# Which biaxial strain in its plane gives Mo2SeS3 (single layer) the band gap we want

What biaxial strain in its plane puts the band gap of Mo2SeS3 (single layer) at 1.711 eV? Within 0.010 eV is good enough. We try settings one by one with LDA in GPAW. The geometries here were relaxed with r2SCAN first. These calculations used them as they were. The choices are -2.4, -1.2, 0, +1.2 and +2.4 %. Those are the only settings we can run.

At 0 %, the result is 1.472 eV. That's our starting point.
That's too low. One run doesn't tell us which way to go. So we try +1.2 % next. It gives 1.206 eV.
Put a straight line through those two points. The target sits at roughly -1.1 %. We run -1.2 %, the nearest setting, and get 1.707 eV.
Close enough to 1.711 eV. We can stop.